The task is to find the biaxial strain in the (001) plane for which the density of states near the Fermi level of NbO2 (I4_1/amd) equals 0.287 states/eV per atom, allowing 0.006 states/eV per atom. Runs are done with AM05 in VASP 6.6.1. The crystal structures used here come from relaxations done with r2SCAN. Possible settings for the runs: -3, -1.5, 0, +1.5 and +3 % only.

Began at 0 % and got 0.253 states/eV per atom. Too low so far, and one run does not show which way to move. Second run at −3 %: 0.207 states/eV per atom. The value moved the wrong way. Switched to the opposite side, +1.5 %, which gives 0.286 states/eV per atom. That meets the target of 0.287 states/eV per atom within tolerance. No further runs needed.